## Locating the biaxial strain in the (001) plane at which TiClO (Pmmn) reached the desired density

For TiClO (Pmmn), the aim was to find the biaxial strain in the (001) plane at which the density came to 3.489 g/cm³, to within 0.007 g/cm³. This was done by calculations with r2SCAN+D3(BJ), using the unnamed plane-wave code. Only the settings -3, -1.5, 0, +1.5 and +3 % were open to calculation.

A first run was made at 0 %. It gave 3.422 g/cm³.

So far the result had been too low. It is known that stretching a crystal usually lowers its density. The search therefore moved to −1.5 %, and this gave 3.468 g/cm³.

The value had moved the right way but not far enough. The next run was made further along, at −3 %, and gave 3.503 g/cm³.

Neither of the neighbouring settings −3 % and −1.5 % gave a result within the tolerance, although the target of 3.489 g/cm³ lay between them. Of the two, −3 % was closer, with 3.503 g/cm³. By a straight line between the results, the target corresponded to about −2.4 %.

The runs described above are listed in the table below in the order in which they were carried out.

```json
[
  {"strain (%)": 0, "density (g/cm³)": 3.422},
  {"strain (%)": -1.5, "density (g/cm³)": 3.468},
  {"strain (%)": -3, "density (g/cm³)": 3.503}
]
```